Calculations with r2SCAN in VASP, one candidate at a time, look for a longitudinal speed of sound of 8.333 km/s within 0.200 km/s among 9 crystals that contain silicon.

The mean nearest-neighbour distance of the candidates, from earlier calculations:

```
candidate,mean nearest-neighbour distance (Å)
SiGe3 (P-4m2),2.4221
Si7C (P-4m2),2.2171
Si3C (Cmcm),1.9341
SiGe (I2_12_12_1),2.3819
Si7Ge (Pm),2.3547
HfSi2SnO8 (Cmmm),1.8375
Si5GeSn2 (P-42m),2.4453
HfPdSi (half-Heusler),2.6113
SiGeO4 (Cmmm),1.8039
```

The search is guided by earlier results for crystals that contain silicon: where the mean nearest-neighbour distance is larger, the longitudinal speed of sound is mostly lower.

1. For Si3C, the first candidate, longitudinal speed of sound is 9.922 km/s.
2. The value is above the target, so the next candidate has a larger mean nearest-neighbour distance. This is Si7C (2.2171 Å), which gives 9.291 km/s.
3. Above the target, so a larger mean nearest-neighbour distance is tried next. SiGe, at 2.3819 Å, gives 6.561 km/s.
4. Linear estimate: mean nearest-neighbour distance of about 2.2749 Å. Closest remaining candidate Si7Ge (2.3547 Å) gives 8.194 km/s.

This crystal is the one looked for, and the search ends here.